Search log for NbO (Pm-3m): which pressure gives a Debye temperature of 664 K, with a tolerance of 1 K? Each point is a PBEsol calculation in VASP. Only 0, 1.5, 3 and 6 GPa are available as settings for the runs.

The search starts at 0 GPa, which gives 660 K. Undershoot on run one, taken at the limit of the settings. Moving inward to 3 GPa, the value is 668 K. Fitting a straight line to the last pair of runs points to about 1.5 GPa. At 1.5 GPa, the nearest setting on offer, the result is 664 K. Close enough to 664 K. Done after three runs.

Runs so far, in chronological order:

<table>
<tr><th>pressure (GPa)</th><th>elastic Debye temperature (K)</th></tr>
<tr><td>0</td><td>660</td></tr>
<tr><td>3</td><td>668</td></tr>
<tr><td>1.5</td><td>664</td></tr>
</table>